**Finding the biaxial strain in the (001) plane that gives GaInAg2Te4 (Ama2) a chosen in-plane stress**

This section finds the biaxial strain in the (001) plane at which the in-plane stress of GaInAg2Te4 (Ama2) comes to -0.8 GPa, within 0.1 GPa, using calculations with PET-OMAD-S in UPET. Calculations are available only at -2, -1, +1 and +2 %.

At +2 %, the first calculation gives 0.7 GPa. The value found up to this point is too high. More stretching needs more tensile stress, so the search moves to +1 %, where the result is 0.4 GPa. A linear estimate from the two latest runs gives about -3.0 %. Running at -2 %, the closest available setting, yields -0.8 GPa. Since the value is now within the tolerance, no further runs are needed. The search took three runs in all.